At which biaxial strain in its plane does the band gap of GaIn3Se3S (single layer) reach 1.737 eV, within 0.040 eV? Calculations with PBE in GPAW can answer this. Runs were possible at a fixed set of settings only. These were -2.4, -1.2, 0, +1.2 and +2.4 %.

A first calculation at 0 % gives 1.516 eV. That is too low. One run does not show which way to go, so we try +2.4 %. It gives 1.108 eV. Fitting a straight line to the last two runs gives about -1.3 %. So the next run is at -1.2 %. It gives 1.721 eV. The target is reached, and the search ends after three runs.